Which of 10 crystals of space group Cm that contain nitrogen has an effective electron mass of 0.22 mₑ, within 0.01 mₑ? Candidates are calculated one after another with PBE in ABINIT. Values of minimum direct gap already calculated for the candidates are collected in the following table.

```
candidate  minimum direct gap (eV)
YAl2In3N6                     1.00
Sc2AlGaN4                     1.54
YGaIn2N4                      0.58
YAlInN3                       1.29
YAl4GaN6                      2.92
Al4GaInN6                     2.17
ScAl2GaN4                     3.17
AlInBN3                       0.91
GaIn2BN4                      0.34
YScAlInN4                     1.63
```

The choice is guided by a trend seen in earlier results for crystals of space group Cm that contain nitrogen: the minimum direct gap and the effective electron mass mostly rise together. An effective electron mass of 0.15 mₑ is obtained for YAl2In3N6, the first candidate. Too low. A larger minimum direct gap is chosen next, that of Sc2AlGaN4 (1.54 eV), which yields 0.42 mₑ. From a straight line through the two latest results, a minimum direct gap of about 1.14 eV is expected. Of the remaining crystals, YAlInN3 (1.29 eV) is nearest, giving 0.22 mₑ. The search among the crystals ends here, since this one fulfils the condition.